The search concerns 9 crystals that contain sodium, and the goal is an effective hole mass of 0.6 mₑ, within 0.1 mₑ. With PBEsol in Quantum ESPRESSO, the candidates are calculated one at a time.

For every candidate the band gap is already known from earlier calculations. The table below collects these values.

| candidate | band gap (eV) |
|---|---|
| NaCrO2 (C2/m) | 1.5 |
| Na2SnPbI6 (P4/mmm) | 0.5 |
| NaLi3Te2 (Pn-3m) | 2.5 |
| Na3Ca2Cl7 (I4/mmm) | 3.6 |
| NaLiHf4Bi2O12 (Pm) | 3.4 |
| Na5Li3Te4 (P-43m) | 2.3 |
| Cs5NaSe3 (P-62m) | 1.2 |
| Na2HCl (R-3m) | 3.9 |
| NaNbS3 (R3c) | 0.7 |

Among crystals that contain sodium, a larger band gap has mostly gone together with a larger effective hole mass in earlier results, and the search makes use of this. A first calculation, for Na2HCl, yields an effective hole mass of 2.0 mₑ. The result lies above the target. The next candidate therefore has a smaller band gap, namely Na5Li3Te4 at 2.3 eV, and gives 0.6 mₑ. Thus Na5Li3Te4 is the crystal sought, with a value of 0.6 mₑ, found after two runs.